**Tuning the density of GaAlSb2 (Cm) by share of Sb replaced by As**

At what share of Sb replaced by As does the density of GaAlSb2 (Cm) reach 4.560 g/cm³, within 0.020 g/cm³? Calculations with PBE in the unnamed code were used to find out. Calculations are available only at the following settings: 0, 25, 50, 75 and 100 %.

A first calculation at 75 % yields 4.464 g/cm³. This falls short of the target, but a single run cannot tell which way to go. A second run at 25 % gives 4.645 g/cm³. A straight line through the last two runs reaches the target at about 48 %. The nearest available setting is 50 %, which gives 4.555 g/cm³. This is within the tolerance of the target, so the search stops here after three runs.